Using PBE in the unnamed code, we search for the share of Ni replaced by Ru that gives NiSi2 (fluorite) a lattice parameter a of 5.673 Å, within a tolerance of 0.010 Å. Only the settings 0, 25, 75 and 100 % can actually be computed here.

A first run at 75 % comes out at 5.613 Å.

Too low so far. A second run at 100 %, to learn the direction, gives 5.676 Å.

That is within the tolerance, so the search ends here after two runs.

If we interpolate between the runs, the value hits 5.673 Å exactly at roughly 98.8 %.